We search 10 crystals of three elements for a minimum direct gap of 2.454 eV, within 0.090 eV, running RPBE+D3 in GPAW 26.7.0 for one candidate at a time. The crystal structures had been relaxed with PBE+D3(BJ) before these calculations.

The mean atomic mass of each candidate is already known and listed below:

| candidate | structure | mean atomic mass (u) |
|---|---|---|
| In2SeS | P3m1 | 85.17 |
| Al8Se5S3 | P3m1 | 44.18 |
| AlB3N4 | Pmm2 | 14.43 |
| GaInSe2 | C2/m | 85.62 |
| ZnSnO2 | P4mm | 54.02 |
| BiSbTe3 | R3m | 142.71 |
| LiCuBr2 | P-4m2 | 57.57 |
| SiPbCl6 | C2 | 56.00 |
| CuSbS2 | Pnma | 62.36 |
| BiBrO | P4/nmm | 101.63 |

The choice is guided by earlier results for crystals of three elements, where a higher mean atomic mass mostly went along with a smaller minimum direct gap. Candidate one: LiCuBr2. Result: 1.971 eV. The result is below the target, which points to a crystal with a lower mean atomic mass. For Al8Se5S3, with a mean atomic mass of 44.18 u, the value obtained is 2.432 eV. That matches the target within the tolerance. This crystal is the one we were looking for.